Goal: find which of 12 films with (110) faces that contain nitrogen has a density of states near the Fermi level of 0.965 states/eV per atom, within 0.040 states/eV per atom. We calculate the density of states near the Fermi level one candidate at a time with PBEsol in Quantum ESPRESSO.

From earlier calculations we already know the mean nearest-neighbour distance for every candidate. Here they are:

```
candidate        crystal structure                    film  mean nearest-neighbour distance (Å)
Al2Ga3N5(110)                    –  8 Å, Al at the surface                                1.992
ZrHf2Ti2N5(110)             I4/mmm                   8.8 Å                                2.103
HfTi2CN2(110)               I4/mmm                   6.6 Å                                2.084
ZrTi3N4(110)                P4/mmm                   4.3 Å                                2.077
V2N(110)                  I4_1/amd                   7.0 Å                                1.900
TiN(110)                 rock salt                   5.9 Å                                1.997
TiMoN(110)                  I4_1md                   5.9 Å                                1.961
YSc2N3(110)                 I4/mmm                   9.3 Å                                2.205
InN(110)                         –  8 Å, In at the surface                                2.260
YSc4N5(110)                 I4/mmm                   6.9 Å                                2.192
ZrTaCN(110)                 P4/mmm                   4.5 Å                                2.149
HfTiN2(110)                 P4/mmm                   6.6 Å                                2.119
```

For films with (110) faces that contain nitrogen, past results show mean nearest-neighbour distance and density of states near the Fermi level mostly moving in opposite directions: a larger mean nearest-neighbour distance, a lower density of states near the Fermi level. That steers the search.

Starting with HfTi2CN2(110): 0.279 states/eV per atom. That falls short. Trying a smaller mean nearest-neighbour distance with V2N(110) (1.900 Å) gives 0.947 states/eV per atom. That matches 0.965 states/eV per atom within the tolerance, so this is our crystal.